### Which of the crystals that contain niobium comes closest to a target formation energy

Among 11 crystals that contain niobium, which one reaches a formation energy of -0.7504 eV/atom, within 0.0300 eV/atom? Candidates are calculated one by one with PBEsol in the unnamed plane-wave code.

The table below lists the mean nearest-neighbour distance of each candidate, as known from earlier calculations.

<table>
<tr><th>candidate</th><th>structure</th><th>mean nearest-neighbour distance (Å)</th></tr>
<tr><td>TaNbAl6</td><td>P4/nmm</td><td>2.7053</td></tr>
<tr><td>Ti5NbC3</td><td>P31m</td><td>2.1071</td></tr>
<tr><td>TaNb3N4</td><td>Pmm2</td><td>2.1902</td></tr>
<tr><td>Ti2Nb2CN3</td><td>P4mm</td><td>2.1128</td></tr>
<tr><td>NbAgS3</td><td>R-3</td><td>2.3864</td></tr>
<tr><td>Nb3Ru3Si2GeSn</td><td>Pm</td><td>2.4625</td></tr>
<tr><td>NbB</td><td>Cmcm</td><td>2.1361</td></tr>
<tr><td>NbW2Si6</td><td>Fmmm</td><td>2.6180</td></tr>
<tr><td>NbMnSi2</td><td>P2_1</td><td>2.3830</td></tr>
<tr><td>TaNbPd2</td><td>Pmma</td><td>2.6838</td></tr>
<tr><td>Nb2S5</td><td>C2/m</td><td>2.2850</td></tr>
</table>

Among crystals that contain niobium, a larger mean nearest-neighbour distance mostly goes with a higher formation energy, at least in earlier results. That is a useful guide here.

I began with NbAgS3 and got a formation energy of -0.5919 eV/atom.

Since the result is above the target, I picked Nb2S5, with a smaller mean nearest-neighbour distance of 2.2850 Å, and got -0.6298 eV/atom.

With the last result too high, TaNb3N4 follows (mean nearest-neighbour distance 2.1902 Å, which is smaller), and it gives -1.1258 eV/atom.

Unfortunately the search came up empty. What I have so far, combined with the rule used to pick candidates, says the wanted mean nearest-neighbour distance lies between 2.1902 Å and 2.2850 Å. None of the untried candidates falls in that range. Closest was Nb2S5, at -0.6298 eV/atom.